Search among 15 point defects in crystals that contain germanium for a maximum gap near the Fermi level of 2.54 eV within 0.09 eV, calculating one candidate at a time with r2SCAN in GPAW. The distance to the site's neighbours of each candidate is known from earlier calculations.

<table>
<tr><th>candidate</th><th>crystal structure</th><th>defect</th><th>mean distance to neighbours (Å)</th></tr>
<tr><td>Si2Ge</td><td>P3m1</td><td>Al-doped, cell of 24 atoms</td><td>2.44</td></tr>
<tr><td>GeTe</td><td>R3m</td><td>Ga-doped, cell of 32 atoms</td><td>3.03</td></tr>
<tr><td>Ge3N4</td><td>I-43d</td><td>O-doped, cell of 28 atoms</td><td>1.93</td></tr>
<tr><td>Si5Ge7</td><td>R3</td><td>Al-doped, cell of 24 atoms</td><td>2.45</td></tr>
<tr><td>Cu2HgGeS4</td><td>I-42m</td><td>Au-doped, cell of 32 atoms</td><td>2.50</td></tr>
<tr><td>Ge2TeSe</td><td>Cm</td><td>12.5% As</td><td>2.83</td></tr>
<tr><td>Si7Ge</td><td>Pm</td><td>As-doped, cell of 32 atoms</td><td>2.43</td></tr>
<tr><td>Si5GeN8</td><td>Cc</td><td>Ce-doped, cell of 28 atoms</td><td>2.17</td></tr>
<tr><td>ZnGeO3</td><td>R3c</td><td>In-doped, cell of 40 atoms</td><td>2.11</td></tr>
<tr><td>SiGe2SnO8</td><td>C2/m</td><td>12.5% Cl</td><td>2.48</td></tr>
<tr><td>Si3Ge2</td><td>Cm</td><td>As-doped, cell of 30 atoms</td><td>2.46</td></tr>
<tr><td>Si3GeO8</td><td>Cmmm</td><td>Al-doped, cell of 24 atoms</td><td>1.87</td></tr>
<tr><td>Si2GeSnO8</td><td>Cmm2</td><td>6.25% H</td><td>1.99</td></tr>
<tr><td>SiGe2Sn</td><td>P-4m2</td><td>12.5% Ga</td><td>2.45</td></tr>
<tr><td>Si3Ge3N8</td><td>C2</td><td>Sb-doped, cell of 28 atoms</td><td>2.07</td></tr>
</table>

Earlier results for point defects in crystals that contain germanium show that those with a larger distance to the site's neighbours mostly have a smaller maximum gap near the Fermi level. This guides the choice.

The first candidate, Ga-doped GeTe, gives 0.33 eV. That is too low, so the next candidate has a smaller distance to the site's neighbours: Al-doped Si2Ge, with 2.44 Å. It gives 0.63 eV. The value lies below the target, and a candidate with a smaller distance to the site's neighbours is taken: O-doped Ge3N4 (1.93 Å), which gives 1.78 eV. The result is too low, so Al-doped Si3GeO8 follows, its distance to the site's neighbours smaller at 1.87 Å. Result 4.72 eV. The search stops here. Judging by the results so far and the rule that guided the search, the wanted crystal has a distance to the site's neighbours between 1.87 Å and 1.93 Å. None of the candidates not yet tried is in that range. The closest so far is O-doped Ge3N4, with 1.78 eV.